Finding the biaxial strain in the (001) plane that gives Al2Ga3Sb4As (Cm) a target density

This section finds the biaxial strain in the (001) plane that gives Al2Ga3Sb4As (Cm) a density of 5.140 g/cm³. The tolerance is 0.008 g/cm³. MACE-MPA-0+D3(BJ) calculations in MACE 0.3.16 are used. Only the settings -3, -2, -1 and 0 % can be used.

The first run, at 0 %, gives 4.982 g/cm³.

The current result is too low. It is known that stretching a crystal usually lowers its density. This points to -2 %, which gives 5.085 g/cm³.

A linear estimate from the last two runs puts the target near -3.1 %. We run at -3 %, the closest setting, and get 5.138 g/cm³.

The target is met within the tolerance, and the search is complete.